# ScAg (CsCl type): volume per atom as a function of share of Sc replaced by Mg

The aim was to find the share of Sc replaced by Mg at which the volume per atom of ScAg (CsCl type) reached 19.5 Å³, within 0.1 Å³. This was determined by calculations with PBE in GPAW. Runs were possible only at the following settings: 0, 25, 50, 75 and 100 %.

The initial setting was 0 %, for which 20.3 Å³ was obtained. Because the opening run sat at an extreme of the range and its result exceeded the target, the search continued from the one side left open. Setting 25 % was tried next and yielded 19.9 Å³.

A linear estimate put the target at approximately 50 %. The closest setting that could be used was 50 %, where the result was 19.5 Å³. This met the target of 19.5 Å³ within the tolerance, and no further runs were made.